Which of the crystals of space group Cm has the wanted longitudinal speed of sound

Among 11 crystals of space group Cm, which one has a longitudinal speed of sound of 3.101 km/s (within 0.060 km/s)? We compute candidates singly with LDA in CP2K.

Each candidate comes with a known mean atomic mass, listed below.

```
candidate    mean atomic mass (u)
GeSn2Te3Se                  110.3
Si6GeSn                      45.0
Si4GeSn3                     67.6
Al2GaSb2As                   73.7
Ni3Sn2Bi2                   118.8
SiGe4Sn5                     91.2
Sb4TeSe5                    100.9
ZnInCuSe3                    80.1
Sc2GaInS6                    46.7
AlIn3SbAsP2                  78.8
GeSn2TeSe3                   96.4
```

To choose candidates, we use a trend from earlier results: among crystals of space group Cm, a higher mean atomic mass mostly comes with a lower longitudinal speed of sound.

The search begins with Si4GeSn3 and obtains 5.047 km/s. The result exceeds the target. Next comes GeSn2Te3Se, whose mean atomic mass is higher at 110.3 u, and it yields 3.071 km/s. With this the target 3.101 km/s is reached, and this crystal is our answer. The search uses two runs.